Calculations with PBEsol in VASP 6.6.1 are used to determine the biaxial strain in the (0001) plane at which MgZnO2 (R-3m) reaches a maximum zone-centre phonon frequency without LO shift of 513.1 cm⁻¹, allowing a deviation of 1.0 cm⁻¹. Calculations are available only at 0, +0.8, +1.6 and +2.4 %, so the answer can be given only in terms of these settings.

Starting at 0 %, the first run returns 534.7 cm⁻¹. The opening run used a setting at the limit of the range, and its value turned out to be too high. This left only one side of the range open, so the search moved on to +0.8 %, where the value was 527.5 cm⁻¹. A linear estimate from the two latest runs gives about +2.40 % for the target, and the nearest available setting, +2.4 %, produces 512.7 cm⁻¹. No further calculation is required, as this result already lies within the tolerance.